**Determination of the share of Si replaced by Ge at which Si (C2/m) attains a target mean nearest-neighbour distance**

The aim was to find the share of Si replaced by Ge for which the mean nearest-neighbour distance of Si (C2/m) equals 2.41 Å to within 0.01 Å. To this end, PBEsol calculations were run with GPAW. Calculations can be performed only at the following settings: 0, 37.5, 62.5, 75 and 100 %.

A first calculation was made at 37.5 %, yielding 2.37 Å. With the value below the target and only one run available, a second point was required. At 62.5 %, 2.39 Å was obtained. The target was approached but not reached. The setting was therefore advanced to 100 %, which gave 2.45 Å. Drawing a straight line through the last two points yields about 75 % for the target. The next run was therefore performed at 75 %, giving 2.41 Å. The target of 2.41 Å is thus met within the tolerance, and the search is ended after four runs.

The runs are summarized below in chronological order.

```
share replaced (%)  mean nearest-neighbour distance (Å)
37.5                                               2.37
62.5                                               2.39
100                                                2.45
75                                                 2.41
```